Screening crystals of space group P4/mmm that contain oxygen for a target Young's modulus

Target: a Young's modulus of 223 GPa within 4 GPa, among 8 crystals of space group P4/mmm that contain oxygen. Each candidate is calculated in turn with SevenNet-0 in SevenNet.

Earlier calculations give the formation energy of each candidate:

```
candidate,formation energy (eV/atom)
ZnCuO2,-0.88
Sr2HfPbO6,-2.52
ZrAl2PbO6,-2.52
BaSrPb2O6,-1.69
BaNaNb2O6,-2.63
Sr3Ru2SnO9,-1.91
SrCaNb2O6,-2.73
SrHf2PbO6,-2.99
```

Among crystals of space group P4/mmm that contain oxygen, those with a higher formation energy have mostly had a lower Young's modulus in earlier results, which guides the search.

1. First candidate: ZnCuO2, 62 GPa.
2. Since the result falls short, the next pick has a lower formation energy: SrCaNb2O6 at -2.73 eV/atom, yielding 168 GPa.
3. Since the target is undershot, the next candidate is SrHf2PbO6, whose formation energy is lower at -2.99 eV/atom, and it returns 223 GPa.

Match found after three runs: this crystal meets 223 GPa within tolerance.